Which of 8 crystals that contain rubidium has a minimum direct gap of 8.200 eV, within 0.200 eV? The minimum direct gap is calculated for one candidate at a time with PBE0@PBE in GPAW. The geometries were not optimised in these runs but taken from relaxations performed with PBE.

The candidates and their mean atomic mass, which is already known, are given below.

| candidate | mean atomic mass (u) |
|---|---|
| Rb2SnF6 (P-3m1) | 44.85 |
| RbLuO2 (R-3m) | 73.11 |
| Rb2TeCl6 (Fm-3m) | 56.80 |
| RbBr (rock salt) | 82.69 |
| Rb2SiF6 (Fm-3m) | 34.78 |
| Cs2RbF3 (I4/mmm) | 68.05 |
| Rb2SnO2 (P2_12_12_1) | 64.33 |
| RbAgIBr (R3m) | 100.04 |

The selection is guided by a trend seen in earlier results for crystals that contain rubidium: those with a higher mean atomic mass tend to have a smaller minimum direct gap.

1. For the first candidate, Rb2SnO2, the minimum direct gap comes out as 3.780 eV.
2. Being too low, the last result points to a lower mean atomic mass. Rb2SnF6, with 44.85 u, is calculated next and gives 8.282 eV.

This candidate satisfies the target within the tolerance, which completes the search after two runs.